Using UPET with PET-MAD-S 1.6, I determine which of 13 crystals that contain zirconium has an elastic constant C44 of 30.30 GPa, to within 4.00 GPa, by calculating one candidate after another.

Before starting, I collect the known formation energy of each candidate from earlier calculations in a table.

```
candidate    structure  formation energy (eV/atom)
ZrNbN2          P4/mmm                       -1.52
Sc2Zr2Al3       P6/mmm                       -0.43
Zr2HfTa2N5        R-3m                       -1.58
ZrTiCS             R3m                       -1.46
ZrHfNbN3          I4mm                       -1.70
ZrZnCu2Se4       I-42m                       -0.76
BaZrIn6         P4/mmm                       -0.33
MgZrInIr         F-43m                       -0.48
YZrHCl             R3m                       -0.92
Zr2Si3C5           R3m                       -0.09
Ca3Zr3In2N2      P-4m2                       -0.88
ZrHfGe2S8         P422                       -0.94
Zr2HfCN2        I4/mmm                       -1.73
```

I guide the choice by a trend seen in earlier results for crystals that contain zirconium: those with a higher formation energy mostly have a lower elastic constant C44.

1. I begin with Zr2Si3C5 and obtain an elastic constant C44 of 24.61 GPa.
2. Since the result falls short of the target, I choose BaZrIn6, with a lower formation energy of -0.33 eV/atom. It yields 32.66 GPa.

With this crystal the target is met, and I end the search after two runs.